Setting strain along [110] under uniaxial stress so that TiNbPb2O6 (P4/mmm) has the wanted density

Question: at which strain along [110] under uniaxial stress does the density of TiNbPb2O6 (P4/mmm) reach 8.68 g/cm³, within 0.01 g/cm³? Answered with PBEsol calculations in Quantum ESPRESSO. Calculations can be done at -4.5, -3, -1.5 and 0 % only.

The first run, at -1.5 %, gives 8.59 g/cm³.

So far the result is too low. Because stretching a crystal usually lowers its density, the search moves to -4.5 %. The result there is 8.68 g/cm³. This is within the tolerance, so the search ends.